# The transverse strain of ZrTiGe2O6 (R3m) as a function of strain along [0001] under uniaxial stress

This section determines the strain along [0001] under uniaxial stress at which ZrTiGe2O6 (R3m) attains a transverse strain of -0.213 %, within 0.040 %, using SevenNet-0 calculations carried out in SevenNet 0.13.0. Calculations are available at -2.4, -1.2, +1.2 and +2.4 % and at no other settings.

At -1.2 %, the starting point, the result is 0.232 %. The value so far is too high. Since a crystal that is stretched in one direction usually shrinks across it, the next setting is +2.4 %, which gives -0.398 %.

According to a straight line through the two most recent results, the target lies at about +1.3 %. Since the nearest setting available is +1.2 %, the next run is made there and gives -0.206 %. Since this falls within the tolerance, the search is complete.